## Screening elemental crystals by maximum zone-centre phonon frequency without LO shift

The question is which of 14 elemental crystals has a maximum zone-centre phonon frequency without LO shift of 312.4 cm⁻¹, within 20.0 cm⁻¹. I calculated the maximum zone-centre phonon frequency without LO shift one candidate at a time with PET-MAD-S 1.6 in UPET. Here is the mean nearest-neighbour distance for each candidate, taken from earlier calculations:

| candidate | structure | mean nearest-neighbour distance (Å) |
|---|---|---|
| Sn | I4_1/amd | 3.045 |
| Si | Ia-3 | 2.325 |
| Si | C2/m | 2.344 |
| Lu | hcp | 3.401 |
| Rh | hcp | 2.686 |
| Al | P6_3/mmc | 2.820 |
| Li | R-3m | 3.093 |
| In | Cmce | 2.845 |
| Fe | hcp | 2.382 |
| Te | P3_221 | 2.831 |
| Nb | P6/mmm | 2.663 |
| Pt | hcp | 2.747 |
| C | R-3 | 1.486 |
| Be | hcp | 2.214 |

Earlier results for elemental crystals suggest that the maximum zone-centre phonon frequency without LO shift is mostly lower when the mean nearest-neighbour distance is larger. That guided my choice.

I began with Te. Its maximum zone-centre phonon frequency without LO shift comes out at 137.8 cm⁻¹. That is too low. The next candidate has a smaller mean nearest-neighbour distance. It is Nb, at 2.663 Å, and it gives 197.8 cm⁻¹. A linear estimate from the last two results gives a mean nearest-neighbour distance of roughly 2.342 Å, so I went with Si (C2/m) (2.344 Å), the closest left, and got 534.4 cm⁻¹. With the value too high, the next candidate is Fe, with a larger mean nearest-neighbour distance (2.382 Å). It yields 300.4 cm⁻¹. That matches 312.4 cm⁻¹, so this is the crystal I was after, found in four runs.